The question addressed is at which pressure the mean nearest-neighbour distance of NbFeSb (half-Heusler) comes to 2.5432 Å, within 0.0030 Å. It is answered with PBEsol calculations in VASP 6.6.1. The available settings are limited to 0, 3, 6 and 12 GPa.

A first run is made at 0 GPa and gives 2.5494 Å. Because pressure usually brings the atoms closer together, and the value so far is too high, the search was moved to 6 GPa. A value of 2.5237 Å was found. A run at 3 GPa follows, as the target lies between the results at 0 GPa and 6 GPa. The value obtained is 2.5362 Å. Between the adjacent settings 0 GPa and 3 GPa the result passes 2.5432 Å, but neither run is within the tolerance. The search therefore ends with no setting found. 2.5494 Å, for 0 GPa, is the closest value, and a straight line between the two results reaches 2.5432 Å at about 1.4 GPa.